At what share of As replaced by P is the mean nearest-neighbour distance of ThAsTe (P4/nmm) 3.049 Å, to within 0.001 Å? We find out with r2SCAN calculations in the unnamed plane-wave code. Runs are possible only at 0, 25, 50, 75 and 100 %.

We start at 50 % and get 3.082 Å.

The value lies above the target, and a single point gives no direction. We therefore try 25 % and get 3.087 Å.

The result moves further from the target, so we switch to the other side and run at 100 %. It yields 3.046 Å.

The runs at 50 % and 100 % enclose the target. Between them lies 75 %, which gives 3.049 Å.

That is within the tolerance. The search ends after four runs.

The table below lists all runs in the order in which they were made.

| share replaced (%) | mean nearest-neighbour distance (Å) |
|---|---|
| 50 | 3.082 |
| 25 | 3.087 |
| 100 | 3.046 |
| 75 | 3.049 |